Films with (11-20) faces that contain sulfur selected by their ionisation energy

One by one, 10 films with (11-20) faces that contain sulfur are calculated with PBE in VASP 6.6.1, with the goal of finding an ionisation energy of 5.0 eV within 0.1 eV.

The band gap of every candidate is already known from earlier calculations and is collected below.

<table>
<tr><th>candidate</th><th>crystal structure</th><th>film</th><th>band gap (eV)</th></tr>
<tr><td>GaAuTeS(11-20)</td><td>R3m</td><td>8.5 Å</td><td>1.13</td></tr>
<tr><td>Zn5SeS4(11-20)</td><td>R3m</td><td>3.9 Å</td><td>2.73</td></tr>
<tr><td>CdZnS2(11-20)</td><td>P3m1</td><td>4.0 Å</td><td>2.64</td></tr>
<tr><td>CdS(11-20)</td><td>wurtzite</td><td>4.2 Å</td><td>2.35</td></tr>
<tr><td>ZnS(11-20)</td><td>wurtzite</td><td>5.8 Å</td><td>2.73</td></tr>
<tr><td>NaLiAl2S4(11-20)</td><td>P3m1</td><td>5.8 Å</td><td>1.92</td></tr>
<tr><td>KInS2(11-20)</td><td>R-3m</td><td>5.9 Å</td><td>1.66</td></tr>
<tr><td>BaAg2S2(11-20)</td><td>P-3m1</td><td>4.4 Å</td><td>1.27</td></tr>
<tr><td>LiAlS2(11-20)</td><td>R3m</td><td>9.5 Å</td><td>2.15</td></tr>
<tr><td>GdAgS2(11-20)</td><td>R3m</td><td>6.6 Å</td><td>0.75</td></tr>
</table>

The choice of candidates is guided by earlier results for films with (11-20) faces that contain sulfur, in which a larger band gap usually came with a higher ionisation energy.

1. A first calculation on CdS(11-20) yields 6.2 eV.
2. As the value is too high, the next candidate should have a smaller band gap. For BaAg2S2(11-20), with 1.27 eV, the calculation gives 3.9 eV.
3. Fitting a straight line to the last two results places the target at a band gap of about 1.79 eV. Among those left, NaLiAl2S4(11-20) with 1.92 eV comes closest, and the calculation returns 5.8 eV.
4. A straight line through the last two results puts the target at a band gap of about 1.65 eV. Among the remaining candidates, KInS2(11-20) comes nearest, at 1.66 eV, and it gives 4.6 eV.

Taken together, the results so far and the rule that guided the search place the wanted crystal at a band gap between 1.66 eV and 1.92 eV. None of the untried candidates falls in that range, so the search ends here without a match. The closest result came from KInS2(11-20), with 4.6 eV.